# Finding the crystal among crystals that contain gallium with the wanted Debye temperature

Which of these 12 crystals that contain gallium has a Debye temperature of 541.4 K, within 9.0 K? We calculate the Debye temperature one candidate at a time with PET-OMAD-S+D3(BJ) in UPET. Earlier calculations already give the volume per atom of each candidate, listed below.

```json
[
  {"candidate": "Sc2AlGa2N5", "structure": "R3m", "volume per atom (Å³)": 9.66},
  {"candidate": "Ga6InN7", "structure": "R3m", "volume per atom (Å³)": 11.73},
  {"candidate": "Al4Ga2AsP5", "structure": "Cm", "volume per atom (Å³)": 20.19},
  {"candidate": "Ga2AsP", "structure": "P-4m2", "volume per atom (Å³)": 20.73},
  {"candidate": "Ga2In2SbAsP2", "structure": "Cm", "volume per atom (Å³)": 24.59},
  {"candidate": "GaBiSeO6", "structure": "P312", "volume per atom (Å³)": 11.82},
  {"candidate": "GaWBiO6", "structure": "P312", "volume per atom (Å³)": 12.44},
  {"candidate": "Ga5As2P3", "structure": "Imm2", "volume per atom (Å³)": 20.47},
  {"candidate": "AlGaInP3", "structure": "P3m1", "volume per atom (Å³)": 21.34},
  {"candidate": "AlGaInN3", "structure": "Cm", "volume per atom (Å³)": 12.06},
  {"candidate": "Sc2GaIn2N5", "structure": "R3m", "volume per atom (Å³)": 11.11},
  {"candidate": "YGaIn4N6", "structure": "P-3m1", "volume per atom (Å³)": 12.07}
]
```

Previous calculations on crystals that contain gallium show a pattern: where the volume per atom is larger, the Debye temperature is mostly lower. This steers our choice. Starting with Sc2GaIn2N5, we get a Debye temperature of 573.4 K. That is too high, so we moved to a crystal with a larger volume per atom: GaWBiO6, at 12.44 Å³. It gives 390.7 K. Going by a linear estimate from the last two results, the target lies at a volume per atom of about 11.34 Å³. The best match left is Ga6InN7 at 11.73 Å³, giving 544.3 K. So this is the crystal we were looking for, and the search ends after three runs.